### Finding the pressure at which Na3ScAs2 (Cmmm) reaches a chosen mean nearest-neighbour distance

The aim here is to find the pressure at which the mean nearest-neighbour distance of Na3ScAs2 (Cmmm) reaches 2.6570 Å, within 0.0100 Å. This is done with calculations using PBE in CP2K. Only a fixed set of settings is available for the runs, namely 0, 2, 4 and 8 GPa.

At 0 GPa, the first calculation gives 2.7987 Å.

The current result is too high. From physics it is known that pressure usually brings the atoms closer together. Following this, the next run used 4 GPa and gave 2.6978 Å.

The result is closer but still short of the target, so the next run is at 8 GPa, further in the same direction. It gives 2.6297 Å.

Between 4 GPa and 8 GPa there are no further settings to try, and the target of 2.6570 Å lies between their results without either being within the tolerance. The closest result is 2.6297 Å, obtained with 8 GPa. A straight line between the two points crosses the target at about 6.4 GPa.